The biaxial strain in the (0001) plane is varied until the mean nearest-neighbour distance of AlGaInP3 (P3m1) equals 2.3787 Å to within 0.0010 Å. Each run is a calculation with PET-OMAD-S+D3(BJ) in UPET. Runs can be carried out at -2, -1, 0, +1 and +2 % only.

Starting at 0 %, the value obtained is 2.3670 Å. At this stage the result is too low. It is known that stretching a crystal usually moves its atoms apart. The search therefore moves to +1 %, where the calculated value is 2.3726 Å. A straight line through the last two runs reaches the target at about +2.1 %. The nearest available setting is +2 %, which gives 2.3783 Å. This value agrees with the target of 2.3787 Å within the tolerance, so no further run is required.

The table below lists each of the runs described above in the sequence in which they were carried out.

| strain (%) | mean nearest-neighbour distance (Å) |
|---|---|
| 0 | 2.3670 |
| 1 | 2.3726 |
| 2 | 2.3783 |